Which pressure brings the density of Hf2TiMoSi4 (Pmmm) to 8.49 g/cm³, give or take 0.04 g/cm³? The answer comes from r2SCAN calculations in VASP. The data set covers 0, 4, 8, 12 and 16 GPa and no intermediate settings.

The search opens with a run at 0 GPa, which gives 8.05 g/cm³. The value so far is too low. Since pressure raises the density, the next run uses 8 GPa, which gives 8.49 g/cm³. With the target of 8.49 g/cm³ met within the tolerance, the search ends.